### Tuning the in-plane stress of ScVSi2 (Pmn2_1) by biaxial strain in the (001) plane

At what biaxial strain in the (001) plane does the in-plane stress of ScVSi2 (Pmn2_1) come to −2.92 GPa, within 0.50 GPa? Calculations with PBE in VASP will settle this. We should keep in mind that runs can only be made at the following settings: -2, -1, +1 and +2 %.

The first run, at +2 %, gives 5.00 GPa. The value so far is too high. Since more stretching needs more tensile stress, the next setting should lie on the side this indicates, and so we take +1 %, which gives 2.63 GPa. If we draw a straight line through the last two points, it meets the target near −1.3 %. We take −1 %, the closest setting we have, and obtain −2.84 GPa. That settles it. At −1 %, the result of −2.84 GPa lies within the tolerance, after three runs.

The following table gathers the runs from the preceding steps, kept in their original order.

```
strain (%)  in-plane stress (GPa)
2                            5.00
1                            2.63
−1                          −2.84
```